### Finding the share of Si replaced by Ge at which Si3N4 (P6_3/m) reaches the wanted band gap

For Si3N4 (P6_3/m), the aim is to find the share of Si replaced by Ge at which the band gap becomes 4.3 eV, within 0.2 eV. This was done with HSE06@PBE, using GPAW. Before these calculations, the structures had been relaxed with PBEsol. I should say that runs are possible at 0, 33.3, 50, 83.3 and 100 % and at nothing in between.

The first run, at 50 %, gave 4.8 eV. That is too high, and from one run alone it isn't clear which way to go, so the second run was at 100 %. It gave 3.6 eV. A straight line through the last two runs reaches the target at about 71 %. The nearest setting available is 83.3 %, which gave 4.0 eV. So no available setting works here. The results for the neighbouring settings 50 % and 83.3 % bracket 4.3 eV, but both miss the tolerance. 83.3 % is the closer one, giving 4.0 eV. If we join the two results with a straight line, it reaches 4.3 eV at about 71 %.